Which of 14 crystals of space group Cm that contain carbon has a shear modulus of 66.5 GPa, within 5.0 GPa? To find out, the shear modulus is calculated with PET-MAD-S 1.6 in UPET 0.3.1, one candidate at a time.

Earlier calculations supply one number per candidate, the formation energy:

| candidate | formation energy (eV/atom) |
|---|---|
| Si5GeSnC5 | 0.20 |
| Si5PbC6 | 0.09 |
| Si5Ge4SnC2 | 0.22 |
| Ti5WC3 | -0.71 |
| ZrHf5C5N | -1.29 |
| Zr5HfCN5 | -1.86 |
| TaWCN | -0.64 |
| Si2Ge3Sn2C | 0.41 |
| Si7GeSn3C3 | 0.51 |
| TiNbCN | -1.26 |
| Ta2Nb2CN3 | -1.08 |
| HfSi4C5 | -0.24 |
| ZrHf5C3N3 | -1.59 |
| HfTiCN | -1.56 |

Earlier results for crystals of space group Cm that contain carbon show that those with a higher formation energy mostly have a lower shear modulus. This guides the choice of the next candidate.

1. Calculated first, TiNbCN yields a shear modulus of 154.7 GPa.
2. The value is above the target, so the next choice is Si5Ge4SnC2, with a higher formation energy of 0.22 eV/atom, and it gives 62.7 GPa.

That matches the target of 66.5 GPa within the tolerance, so the search ends with this crystal.